### Finding the pressure that gives AgCNO (P2_1/m) a target density

For AgCNO (P2_1/m), the pressure is varied until the density comes to 4.299 g/cm³ within 0.060 g/cm³. Runs use VASP with rev-vdW-DF2. Runs are possible only at 0, 1.5, 3 and 4.5 GPa.

The search starts at 3 GPa with a result of 4.689 g/cm³. With the value too high, the search moves toward 0 GPa because pressure raises the density. That run gives 4.163 g/cm³.

With the target between the results at 0 GPa and 3 GPa, the run at 1.5 GPa gives 4.470 g/cm³. Between 0 GPa and 1.5 GPa, two neighbouring settings, the result passes 4.299 g/cm³ without either run falling within the tolerance. The best available setting is 0 GPa, with 4.163 g/cm³, and a linear estimate puts the target at about 0.7 GPa.